In this example, the question is which of 11 crystals of space group R3m that contain tellurium has a maximum zone-centre phonon frequency without LO shift of 233.30 cm⁻¹, within 7.00 cm⁻¹. We calculate the maximum zone-centre phonon frequency without LO shift for one candidate at a time, using MACE-MPA-0 in MACE 0.3.16. We already know the mean atomic mass of all candidates. It is listed below.

| candidate | mean atomic mass (u) |
|---|---|
| Pb4TeSeS2 | 137.4 |
| ZnCuTeS | 72.1 |
| MgCdTe2 | 98.0 |
| GeSnTeSe | 99.5 |
| Mg6CdTe5Se2 | 75.3 |
| Pt4TeS7 | 94.4 |
| LiAlTe2 | 72.3 |
| HgPbTeS | 141.9 |
| Ag6SbPTe6 | 111.8 |
| CdHgTeSe | 129.9 |
| Pb5TeSeS3 | 133.9 |

Since earlier results for crystals of space group R3m that contain tellurium show that a higher mean atomic mass mostly comes with a lower maximum zone-centre phonon frequency without LO shift, the mean atomic mass gives us a hint about where to look. Starting with Pb5TeSeS3, the calculation yields 240.37 cm⁻¹. That is too high, so next is a crystal with a higher mean atomic mass: Pb4TeSeS2, at 137.4 u. It gives 238.12 cm⁻¹. Here we have found the crystal we wanted, after two runs.